The question here is which biaxial strain in the (0001) plane sets the density of AlInO3 (R3m) to 5.75 g/cm³, within 0.01 g/cm³, and we answer it with rev-vdW-DF2 calculations in VASP 6.6.1. Only the settings -1.5, -1, -0.5 and 0 % are open to calculation.

Our first run uses -1.5 % and returns 5.79 g/cm³. The value so far is too high. Since stretching a crystal usually lowers its density, the next run moves to -0.5 %, which gives 5.72 g/cm³.

A straight line through the two latest results crosses the target near -0.93 %. We therefore calculate at -1 %, the nearest setting, and get 5.76 g/cm³. The result meets the target within the tolerance, and the search stops after three runs.